The task is to find the thickness of a film with (10-10) faces that gives InSb (wurtzite) an ionisation energy of 4.50 eV. The result may differ from the target by 0.02 eV. Each run uses PBEsol in VASP. We can run calculations at the following settings only: 4, 8, 11.9 and 15.9 Å.

The first run is at 8 Å. It gives 4.60 eV. This is too high. With one run, the right direction is unknown. The second run uses 15.9 Å. Its result is 4.51 eV. This value is close enough to 4.50 eV. The search ends after two runs.